One candidate at a time, PBEsol calculations in VASP give the maximum zone-centre phonon frequency without LO shift of 13 crystals of space group Fm-3m, until one reaches 831.5 cm⁻¹ within 30.0 cm⁻¹.

The candidates and their volumes per atom, as found in earlier calculations, are these:

```
candidate,volume per atom (Å³)
Ti3Sn,17.27
Tl2AgBiCl6,29.23
Cs2PbCl6,31.44
LuAl2BiO6,10.12
Cs2ZrI6,42.68
CsLiTa2O6,13.01
Rb3Sb,41.96
Cs3Sb,46.23
KNa2TlF6,19.28
Rb2PdF6,17.25
NaSr2BrO6,12.40
Li3Sb,17.10
K3Sb,37.01
```

Previous work on crystals of space group Fm-3m shows that their volumes per atom and maximum zone-centre phonon frequencies without LO shift mostly move in opposite directions, which guides the selection.

1. Starting with Ti3Sn, we obtain a maximum zone-centre phonon frequency without LO shift of 249.6 cm⁻¹.
2. The result is below the target. We turn to LuAl2BiO6, whose volume per atom is smaller at 10.12 Å³, and obtain 847.5 cm⁻¹.

With a value this close to the target of 831.5 cm⁻¹, this crystal is the answer, found after two runs.